I want the share of Cl replaced by Br at which the mean nearest-neighbour distance of ZrHfCl8 (P2) reaches 2.424 Å, within 0.008 Å. I calculate it with MACE-MPA-0+D3(BJ) in MACE. Runs are possible at 0, 25, 50, 75 and 100 % only.

I begin with 50 % and get 2.470 Å. Too high. One run does not show which way to go, so I try 75 %. It gives 2.500 Å. A linear estimate gives about 12 %. I take 0 %, the nearest setting, and get 2.389 Å. From a straight line through the last two runs: about 24 %. Next run at 25 %, the closest I can use. Result: 2.422 Å. This is within tolerance: 2.422 Å at 25 %, after four runs.